The question addressed is at which biaxial strain in the (001) plane the volume per atom of La2Ga4FeNi (Amm2) reaches 21.316 Å³, within 0.050 Å³. This is answered by PBE calculations in VASP 6.6.1. Calculations can be carried out only at the following settings: 0, +1.2, +2.4 and +3.6 %.

A first run was made at 0 %, giving 20.328 Å³. With the value so far being too low, the search is moved towards +2.4 %, because stretching a crystal usually gives it more volume. This run gives 20.991 Å³. Drawing a straight line through the last two results gives about +3.6 % for the target. At +3.6 %, the nearest setting available, 21.338 Å³ was found. The tolerance is met, so the search is ended here.

The table below lists every run described above, in chronological order.

```json
[
  {"strain (%)": 0, "volume per atom (Å³)": 20.328},
  {"strain (%)": 2.4, "volume per atom (Å³)": 20.991},
  {"strain (%)": 3.6, "volume per atom (Å³)": 21.338}
]
```